Finding the pressure at which CoPtO2 (R-3m) reaches a target mean nearest-neighbour distance

At what pressure does CoPtO2 (R-3m) reach a mean nearest-neighbour distance of 1.8905 Å, within 0.0010 Å? Calculations with PBEsol in CP2K 2026.2 can answer that, as follows. Runs can be set up at 0, 5, 10 and 15 GPa, but not at any setting other than these.

At 10 GPa the result is 1.8992 Å. Here it helps to recall that pressure usually brings the atoms closer together. The value is currently too high, so the next run uses 15 GPa and gives 1.8905 Å. This result is close enough to 1.8905 Å, and the search ends after two runs.